### Uniaxial strain along z required for a target band gap in GaAs (zinc blende)

A target band gap of 0.20 eV, with a tolerance of 0.02 eV, is set for GaAs (zinc blende). The required uniaxial strain along z is located by calculations with LDA in the unnamed code. No settings other than -3, -2.5, -2, -1.5, -1, -0.5, 0, +0.5, +1.5, +2, +2.5 and +3 % can be used for runs.

At 0 %, a value of 0.49 eV is obtained in the first run. A second run at -3 % is needed, because the first value is too high and one run gives no direction. It yields 0.60 eV. The change moved away from the target. The next run is therefore made on the other side, at +1.5 %, giving 0.34 eV. From a straight line through the two most recent results, the target is expected near +3.92 %. At +3 %, the closest available setting, 0.20 eV is obtained. This is within the tolerance, and the search ends after four runs.